Adjusting biaxial strain in the (110) plane to reach a target in-plane stress for Mn2Al (I4/mmm)

Using GPAW 26.7.0 with r2SCAN, we determined which biaxial strain in the (110) plane brings the in-plane stress of Mn2Al (I4/mmm) to 2.247 GPa, allowing a deviation of 0.500 GPa. Runs are available at -1, -0.5, +0.5 and +1 % and at no other settings.

Starting at +1 %, we obtain 4.338 GPa.

Because more stretching needs more tensile stress, a result that is too high points towards -0.5 %. The calculation at that setting gives -2.345 GPa.

A linear estimate based on the last two points places the target near +0.53 %. We therefore ran at +0.5 %, the closest setting available, and obtained 2.231 GPa.

As this falls within the tolerance, the search stops, having taken three runs in total.